### Finding the number of layers that gives GaSe (P6_3/mmc) the wanted electron affinity

The task is to find out at which number of layers the electron affinity of GaSe (P6_3/mmc) equals 3.60 eV, within 0.01 eV, using calculations with r2SCAN in GPAW. Before these calculations, the crystal structures had been relaxed with a different method, PBE+D3(BJ). Only the settings 1, 2, 3 and 4 layers can be used for the runs, so we have to pick from this list.

For a start, we try 4 layers, which gives 3.90 eV.

Here is what we know so far: the first run used the end of the range, and its value is too high. The remaining settings all lie on one side of it. Trying 2 layers next, we get 3.77 eV.

Good direction, but not enough. We try 1 layer, further on, which gives 3.60 eV.

The run at 1 layer gives 3.60 eV, which meets the target. We can stop here, after three runs.

The table below lists every run described above, in the order in which it was made.

```
layers  electron affinity (eV)
4                         3.90
2                         3.77
1                         3.60
```